Finding a crystal with a chosen volume per atom among crystals of space group P3m1

We look for a crystal with a volume per atom of 17.3 Å³, give or take 0.9 Å³, among 13 crystals of space group P3m1. Each candidate is calculated in turn with MACE-MPA-0 in MACE. The mean atomic mass is known beforehand for all candidates and is given in the following table.

```
candidate,mean atomic mass (u)
Cu7Ag2Sn3,84.72
In2TlP3,87.82
KLaMgH6,23.15
Cd4Hg2Te5S,126.74
HfWN,125.45
Si2GePbO8,38.67
TaCrP2,73.72
AlGa3SbN3,49.99
AlGaBP3,33.41
MgCd3Te4,108.99
Nb3Al3C4,40.77
GeSn2C,80.52
Hg4Te2SeS,146.07
```

For crystals of space group P3m1, earlier calculations show that the volume per atom is mostly larger where the mean atomic mass is higher. We made use of this trend when choosing candidates.

For Hg4Te2SeS, the first candidate, the calculated volume per atom is 33.1 Å³. Since the value is too high, the next choice is TaCrP2, with a lower mean atomic mass of 73.72 u. Its result is 17.6 Å³. This is within the tolerance of the target value, so this crystal is the one we wanted and no further candidates need to be checked.